Using PBE+D3(BJ) in CP2K, we went through 12 crystals of 5 elements one candidate at a time, looking for one with a band gap of 0.510 eV, within 0.020 eV. The following table collects the formation energy for each candidate, as obtained in earlier calculations.

| candidate | structure | formation energy (eV/atom) |
|---|---|---|
| AlGa3In2Sb2As4 | Cm | −0.180 |
| Al3GaB4As4N4 | P-6m2 | −0.072 |
| Bi4Sb4Te3Se3S6 | Pm | −0.252 |
| Sb2As2Te3SeS2 | P-1 | −0.128 |
| Bi4Sb4Te5SeS6 | Pm | −0.222 |
| Al2In2SbAs2P | Pmm2 | −0.235 |
| Al4Ga2Tl6Se9S3 | Cm | −0.381 |
| AlGa3In4Se6S2 | P3m1 | −0.553 |
| Al3GaIn4Se6S2 | P3m1 | −0.588 |
| Al5GaTl6Se9S3 | P31m | −0.387 |
| AlIn4B3Sb4As4 | Imm2 | 0.242 |
| Bi4Sb4TeSe5S6 | Pm | −0.291 |

For crystals of 5 elements, earlier results indicate that the band gap is mostly smaller where the formation energy is higher. We rely on this when choosing candidates.

The first candidate is Sb2As2Te3SeS2, with a band gap of 0.227 eV. Since the value is too low, the next candidate should have a lower formation energy. We chose Al4Ga2Tl6Se9S3, with −0.381 eV/atom, and found 0.373 eV. To bring the result up, we pick a crystal with a lower formation energy, namely AlGa3In4Se6S2 (−0.553 eV/atom), and obtain 0.519 eV. This is within the tolerance of the target value, so this crystal is the one we were looking for, found after three runs.